Our goal here: a lattice parameter b of 3.872 Å for Si (C2/m), within 0.001 Å, by choosing the right share of Si replaced by Al. All runs are done with PET-OMat-S in UPET 0.3.1. The settings we are able to run are 0, 2.08, 3.12 and 6.25 %, and no others.

We start at 3.12 % and get 3.884 Å. The value is above the target, but from a single run we cannot tell the direction. A second run at 0 % gives 3.872 Å. This is within the tolerance of the target, so the search stops here.